There are 15 crystals of space group I-4m2 that contain sulfur to choose from. We look for one with a minimum optical phonon frequency of 31.5 cm⁻¹, within 2.0 cm⁻¹, calculating one candidate at a time with PET-OMAD-S in UPET. The table below lists the bulk modulus of each candidate, as known from earlier calculations.

| candidate | bulk modulus (GPa) |
|---|---|
| Sc2GeS4 | 71.2 |
| CdHg2S3 | 59.2 |
| Cd3Te2S | 44.5 |
| ZnHg2SeS2 | 60.3 |
| BeCd2Te2S | 51.3 |
| Mg5Se4S | 47.4 |
| Hg5Se4S | 51.2 |
| Zn3TeS2 | 64.7 |
| MgCd4SeS4 | 57.2 |
| Zn2HgSe2S | 62.3 |
| Be2CdS3 | 79.3 |
| Zn5Te2SeS2 | 61.0 |
| Cd5Se4S | 52.8 |
| Cd4HgS5 | 59.9 |
| Zn4BeS5 | 79.1 |

Among crystals of space group I-4m2 that contain sulfur, a higher bulk modulus has mostly gone with a higher minimum optical phonon frequency in earlier results. The search uses this to choose among the candidates.

Starting with Mg5Se4S, we obtain 47.4 cm⁻¹. The result exceeds the target. We therefore turn to Cd3Te2S, whose bulk modulus of 44.5 GPa is lower. Its value is 31.6 cm⁻¹. This value is close enough to the target of 31.5 cm⁻¹. The search among the crystals ends here.